In this section, 10 crystals that contain tin were searched for one with a band gap of 1.507 eV to within 0.100 eV. The runs were made one after another with PBE in Quantum ESPRESSO.

The table below lists the mean atomic mass of the candidates, which was known before the search began.

```
candidate,structure,mean atomic mass (u)
Ca2ZrSnO6,Fm-3m,38.6
Li2ZnSnS4,Pmn2_1,40.8
Zn3Ni3Sn2,Pmm2,76.2
Si5Sn2,Imma,54.0
ZrHfNi2Sn2,R3m,104.1
Sr2TiSnO6,I4/m,43.8
Ni3Ag3Au2Sn4,P2/m,114.0
CdSn2O5,Cmcm,53.7
SrCaTiSnO6,I-4,39.0
TiSnO4,I4_1md,38.4
```

Among crystals that contain tin, a higher mean atomic mass had mostly gone with a smaller band gap in earlier results. The choice of candidates followed this trend.

The search began with Ni3Ag3Au2Sn4, which gave 0.000 eV. As the value was below the target, Zn3Ni3Sn2 was calculated next, having a lower mean atomic mass, 76.2 u. It gave 0.000 eV. Too low a value led to Sr2TiSnO6, whose mean atomic mass of 43.8 u was lower. The calculation gave 2.826 eV. A straight line through the two most recent results met the target at a mean atomic mass of about 58.9 u. Since Si5Sn2 came nearest with 54.0 u, it was taken next and gave 0.000 eV. A linear estimate from the last two results placed the target near a mean atomic mass of 48.6 u. The closest remaining candidate was CdSn2O5, with 53.7 u, which gave 0.392 eV. At this stage the search was ended, having found no crystal that met the requirement. The guiding rule, applied to the results so far, called for a mean atomic mass between 43.8 u and 53.7 u. The untried candidates were examined and none lay within those bounds. CdSn2O5 had given the nearest result, with 0.392 eV.